## Tuning the mean nearest-neighbour distance of K2TaNbO6 (P4/mmm) through the shear strain between [001] and [100]

We look for the shear strain between [001] and [100] that gives K2TaNbO6 (P4/mmm) a mean nearest-neighbour distance of 2.134 Å, within 0.001 Å, using LDA calculations in the unnamed code. The available runs cover 0, +1.8, +3.6 and +5.4 % and nothing in between.

A first run at 0 % returns 2.139 Å. An extreme setting was tried first, and the result was too high. The settings on the far side of it do not exist, so the search turns to +1.8 %. This run gives 2.134 Å. The value meets the target of 2.134 Å within the tolerance. The search is complete after two runs.